Formation energy across crystals of space group Pmm2 that contain carbon: finding a crystal with a set value

Among 11 crystals of space group Pmm2 that contain carbon, we search for one with a formation energy of -0.25 eV/atom within 0.03 eV/atom, calculating each candidate separately with r2SCAN in the unnamed code. Earlier calculations give the following values of volume per atom for the candidates.

\begin{tabular}{lr}
\hline
candidate & volume per atom (Å³) \\
\hline
NbWSiC & 13.61 \\
TiTaCN & 10.76 \\
SnGeSiC & 18.11 \\
Ta2WMoC4 & 10.92 \\
NbWC2 & 10.97 \\
VWC2 & 9.84 \\
TaWSiC & 13.56 \\
Mo2SiC & 12.83 \\
TaGeSnC & 19.52 \\
VW2MoC4 & 10.12 \\
VWSiC & 12.46 \\
\hline
\end{tabular}

Since earlier results for crystals of space group Pmm2 that contain carbon show that a larger volume per atom mostly comes with a higher formation energy, the volume per atom serves as a guide.

To start, we take TaGeSnC, which gives 0.54 eV/atom. To bring the value down, VWSiC is calculated (volume per atom 12.46 Å³, smaller): -0.08 eV/atom. From a linear estimate, the target corresponds to a volume per atom near 10.52 Å³. The closest remaining crystal is TiTaCN, at 10.76 Å³, and its result is -0.82 eV/atom. Too low, then. Next is NbWC2, whose volume per atom of 10.97 Å³ is larger, and it yields -0.21 eV/atom. Too high, then. Next is Ta2WMoC4, whose volume per atom of 10.92 Å³ is smaller, and it yields -0.25 eV/atom. That result matches the target of -0.25 eV/atom, and the search stops after five runs.